The search covers 11 crystals that contain lead. Target: a band gap of 0.74 eV, within 0.10 eV. Each candidate is calculated in turn, with HSE06 in the unnamed code. Earlier calculations give the mean nearest-neighbour distance of each candidate:

| candidate | structure | mean nearest-neighbour distance (Å) |
|---|---|---|
| PbS | CsCl type | 3.14 |
| BaPb5 | P6/mmm | 3.35 |
| SnPbTe2 | P4/mmm | 3.22 |
| Pb2SeS | P4/mmm | 3.04 |
| SnPb4TeSe4 | R3m | 3.08 |
| PbS | rock salt | 2.98 |
| Pb6Te3SeS2 | Pmmm | 3.13 |
| PbTiO3 | P4mm | 1.97 |
| TiPbSe3 | P4mm | 2.51 |
| Sn3PbTe4 | Pm-3m | 3.20 |
| SiPbO4 | F-43m | 1.67 |

For crystals that contain lead, mean nearest-neighbour distance and band gap tend to move in opposite directions. Earlier results show a larger mean nearest-neighbour distance mostly paired with a smaller band gap. This steers the choice.

1. Candidate one is SnPb4TeSe4. Result: 0.63 eV.
2. The result falls short of the target. So the search moves to a smaller mean nearest-neighbour distance, picking Pb2SeS (3.04 Å). The result is 0.69 eV.

This is the crystal sought. The search ends after two runs.